Target: a mean nearest-neighbour distance of 1.808 Å for Al2O3 (C2/m), within 0.001 Å. Setting varied: biaxial strain in the (001) plane. Method: PBE in CP2K. The data set covers -1.6, -0.8, 0, +0.8 and +1.6 % and no other settings.

At 0 %, the first run gives 1.801 Å. Because stretching a crystal usually moves its atoms apart, a value that is too low calls for a move to +0.8 %. The run with +0.8 % gives 1.804 Å. A straight line through the last two runs reaches the target at about +1.87 %. The nearest available setting is +1.6 %. It gives 1.808 Å. The run at +1.6 % gives 1.808 Å and meets the target of 1.808 Å. It took three runs in all.